This section determines the pressure at which GaInO3 (C2/m) attains a volume per atom of 11.26 Å³, within 0.03 Å³, using PET-OMAD-S calculations carried out in UPET. Calculations are available at 0, 2, 4, 6 and 8 GPa and at no other settings.

A first calculation is made at 0 GPa and returns 11.59 Å³.

It is known that pressure lowers the volume per atom. Given a value that is too high, the search turns to 4 GPa, where the result is 11.28 Å³. Thus 4 GPa is the setting sought, with a value of 11.28 Å³, found after two runs.